For ZrHfO4 (P-4m2), a density of 8.58 g/cm³ is wanted, within 0.02 g/cm³. The biaxial strain in the (001) plane that gives it is found from LDA calculations in GPAW. Available settings: 0, +0.8, +1.6 and +2.4 %. No other settings can be run.

The first run is made at 0 %. It gives 8.69 g/cm³. +0.8 % is chosen next. The reason is that the current value is too high and stretching a crystal usually lowers its density. The run at +0.8 % gives 8.58 g/cm³. The result is close enough to 8.58 g/cm³, and the search is complete.